The task is to find the pressure that gives MoTe2 (2H-MoS2 type) a volume per atom of 21.2 Å³. The result may differ from the target by 0.2 Å³. Each run uses PBE+D3(BJ) in the unnamed plane-wave code. Calculations are available only at -2, -1, 0, 0.3, 0.7, 1.5, 2.1, 3, 5, 7.5 and 10 GPa.

The first setting tried is 0.7 GPa. The calculation gives 23.8 Å³. The last value was too high. It is known that pressure lowers the volume per atom. We therefore try 2.1 GPa. With this setting the result is 23.2 Å³.

A straight line through the two latest runs suggests about 6.77 GPa. The run is made at 7.5 GPa, the closest available setting. It gives 21.7 Å³. A linear estimate from the last two runs puts the target near 9.30 GPa. The closest setting that can be used is 10 GPa. The run there gives 21.1 Å³. That meets the target of 21.2 Å³. No further runs are needed.

The table below gives each run in turn. The sequence matches the order of the work.

```
pressure (GPa)	volume per atom (Å³)
0.7	23.8
2.1	23.2
7.5	21.7
10	21.1
```